The task is to identify which of 10 films with (0001) faces that contain oxygen has an ionisation energy within 0.060 eV of 6.618 eV, calculating the ionisation energy with PBEsol in GPAW 26.7.0 for one candidate at a time. The table below lists the band gap of every candidate, taken from earlier calculations.

```json
[
  {"candidate": "Al2O3(0001)", "crystal structure": "R-3c", "film": "17.4 Å", "band gap (eV)": 4.949},
  {"candidate": "In2O3(0001)", "crystal structure": "R-3c", "film": "4.9 Å", "band gap (eV)": 1.215},
  {"candidate": "MgGeO3(0001)", "crystal structure": "R-3", "film": "18.3 Å", "band gap (eV)": 3.817},
  {"candidate": "AlCoO3(0001)", "crystal structure": "R-3", "film": "12.9 Å", "band gap (eV)": 0.774},
  {"candidate": "CaSnO3(0001)", "crystal structure": "R-3", "film": "5.1 Å", "band gap (eV)": 2.804},
  {"candidate": "ScInO3(0001)", "crystal structure": "R-3", "film": "14.3 Å", "band gap (eV)": 2.943},
  {"candidate": "C5S2O8(0001)", "crystal structure": "–", "film": "8 Å, S at the surface", "band gap (eV)": 2.441},
  {"candidate": "TiZnO3(0001)", "crystal structure": "R-3", "film": "13.8 Å", "band gap (eV)": 3.088},
  {"candidate": "Rh2O3(0001)", "crystal structure": "R-3c", "film": "9.2 Å", "band gap (eV)": 0.414},
  {"candidate": "Se2C5O8(0001)", "crystal structure": "–", "film": "8 Å, Se at the surface", "band gap (eV)": 1.477}
]
```

The search draws on a trend seen earlier for films with (0001) faces that contain oxygen: a larger band gap mostly comes with a higher ionisation energy.

The search begins with MgGeO3(0001), which gives 5.837 eV.

Since the value is below the target, the next candidate has a larger band gap: Al2O3(0001) at 4.949 eV, giving 6.592 eV.

This value matches the target of 6.618 eV within the tolerance, so the search ends with this crystal.